The aim is to find, among 13 crystals that contain phosphorus, one with a density of 3.983 g/cm³ to within 0.100 g/cm³. I compute the density for one candidate at a time using PET-OMAD-S in UPET 0.3.1.

The following table lists the mean atomic mass of all candidates, which is known beforehand.

| candidate | structure | mean atomic mass (u) |
|---|---|---|
| In6PN5 | P31m | 65.8 |
| Al3GaAs2P2 | Fmm2 | 45.3 |
| AlB3P4 | P-43m | 22.9 |
| AuPO2 | R-3m | 65.0 |
| Zn2Si2AsP3 | C2 | 44.3 |
| AlSb3As3P | Pm | 81.0 |
| TiCdP2 | R3m | 55.6 |
| LaSc3P4 | Pm-3m | 49.7 |
| Al4AsPN2 | P-42m | 30.2 |
| Ga4AsP3 | I-42m | 55.8 |
| MgGaP2C2 | Pmm2 | 30.0 |
| Na2CuPS4 | I-4 | 33.6 |
| Ga3AsP2 | P4mm | 57.7 |

Among crystals that contain phosphorus, a higher mean atomic mass has mostly gone with a higher density in earlier results, and I rely on this to choose among the candidates.

I begin with Ga3AsP2 and find a density of 5.417 g/cm³. With the result above the target, I move to Zn2Si2AsP3, whose mean atomic mass of 44.3 u is lower. The calculation gives 3.811 g/cm³. The last two results, joined by a straight line, place the target at a mean atomic mass of roughly 45.7 u. I take Al3GaAs2P2, whose mean atomic mass of 45.3 u is closest, and obtain 3.487 g/cm³. The result for Al3GaAs2P2 moved away from the target, against the rule of thumb, so the mean atomic mass is not all that matters. With the result below the target, I move to LaSc3P4, whose mean atomic mass of 49.7 u is higher. The calculation gives 4.001 g/cm³. The value agrees with 3.983 g/cm³ within the tolerance, so this crystal is the answer to the search.